Target for HgCdTe2 (P-4m2): density of 7.35 g/cm³, tolerance 0.03 g/cm³. The setting varied is pressure. Calculations use PBEsol in GPAW. We can compute at 0, 1, 2, 3 and 4 GPa, and at no setting in between.

The starting run, at 0 GPa, yields 6.90 g/cm³. Current result: too low. Because pressure raises the density, 2 GPa is the setting to try next. The run gives 7.20 g/cm³. A straight line through the last two runs reaches the target near 3.0 GPa. Nearest available setting 3 GPa gives 7.34 g/cm³. This is within tolerance of the target, so the search ends.